The band gap is to be calculated, candidate by candidate, for 12 crystals that contain chlorine until one matches 7.182 eV within 0.200 eV. All runs use PBE0@PBE in GPAW. Before the calculations, each crystal structure was relaxed with PBE+D3(BJ).

Known values of mean atomic mass for the candidates are as follows.

| candidate | mean atomic mass (u) |
|---|---|
| LaTeCl (P6_3mc) | 100.65 |
| RbNaCl2O8 (R3m) | 25.61 |
| NbBr2Cl2 (Cm) | 64.72 |
| NbS2Cl2 (C2/m) | 45.59 |
| LiBiBr2Cl2 (Cmmm) | 74.44 |
| HfNCl (Pmmn) | 75.98 |
| MgB2Cl8 (P-3m1) | 29.96 |
| NaSbBr2Cl2 (Pm) | 62.58 |
| AlCl3 (C2/m) | 33.33 |
| AgAuICl (Pmm2) | 116.80 |
| Ag4I3Cl (P3m1) | 105.95 |
| Zn2BrCl3 (P3m1) | 52.84 |

Guided by earlier results for crystals that contain chlorine, in which the band gap is mostly smaller where the mean atomic mass is higher, the search proceeds accordingly. For NbS2Cl2, the first candidate, the band gap comes out as 2.934 eV. To raise the result, the search moves to a lower mean atomic mass with RbNaCl2O8 (25.61 u), which gives 7.107 eV. This crystal meets the target of 7.182 eV within the tolerance, so the search stops here.